Calculations with PBEsol in SIESTA are performed on one candidate at a time to find which of 16 crystals of space group P3m1 that contain arsenic has a minimum direct gap of 0.395 eV, within 0.080 eV.

Earlier calculations provide the volume per atom for each candidate, as summarized below.

| candidate | volume per atom (Å³) |
|---|---|
| Al2SbAs | 26.235 |
| In3AsP2 | 26.780 |
| Al3AsP2 | 21.542 |
| Al3Ga3As5P | 22.696 |
| GaInAsP | 24.512 |
| Ga6As5P | 22.725 |
| Al3As2P | 22.310 |
| ScGaAsP | 24.458 |
| Al2GaAs3 | 23.148 |
| Ga2AsP | 21.795 |
| AlB2As3 | 16.763 |
| AlInAsP | 24.503 |
| Al2AsP | 21.974 |
| GaB2As2P | 15.931 |
| Ga3AlAs4 | 23.113 |
| AlB2As2P | 16.043 |

Among crystals of space group P3m1 that contain arsenic, a larger volume per atom has been found in earlier results to go mostly with a smaller minimum direct gap, and the selection was guided accordingly.

The first candidate is In3AsP2, for which a minimum direct gap of 0.187 eV is obtained. The result lies below the target. Accordingly, Al2SbAs, whose volume per atom of 26.235 Å³ is smaller, is calculated next and gives 0.376 eV. This crystal is therefore the one that was sought, and the search was concluded after two runs.